### Tuning the mean nearest-neighbour distance of La2LuAl3O9 (Cmmm) through the pressure

We searched for the pressure that gave La2LuAl3O9 (Cmmm) a mean nearest-neighbour distance of 2.004 Å, within 0.001 Å. The calculations used PET-OMat-S+D3(BJ) in UPET. The answer had to come from runs at 0, 1.5, 3 and 6 GPa. Those were the only settings allowed.

The first run was at 6 GPa. It gave 1.995 Å. Pressure usually brings the atoms closer together. The value so far was too low, so this fixed the side to search. We ran 3 GPa and obtained 2.004 Å. That met the tolerance. The search was over after two runs.